Calculations with PBE in CP2K locate the share of P replaced by As at which the lattice parameter a of ZnGeP2 (I-42d) comes to 5.71 Å, accepting a deviation of 0.01 Å. We compute this quantity only at 0, 25, 50, 75 and 100 %.

Starting at 100 %, we obtain a value of 5.78 Å. The search starts at one end of the range, where the value turns out too high. The remaining settings all lie on one side, and the run with 75 % returns 5.71 Å. With this value inside the tolerance around the target of 5.71 Å, the search concludes.